## Searching over the biaxial strain in the (001) plane for a target strain normal to the plane in Be2Cd3Se4S (I-4m2)

We wish to determine the biaxial strain in the (001) plane that brings the strain normal to the plane of Be2Cd3Se4S (I-4m2) to 1.521 %, to within 0.300 %. The calculations are made in UPET with PET-OMat-S+D3(BJ). The calculations can be carried out only at the following settings: -3, -1.5, +1.5 and +3 %.

At +3 %, the calculated value is -3.381 %.

The value so far is too low. We know that a crystal that is stretched in a plane usually gets thinner across it, so the next setting to try is -1.5 %. It gives 1.660 %. The result meets the target of 1.521 % within the tolerance, and no further runs are needed.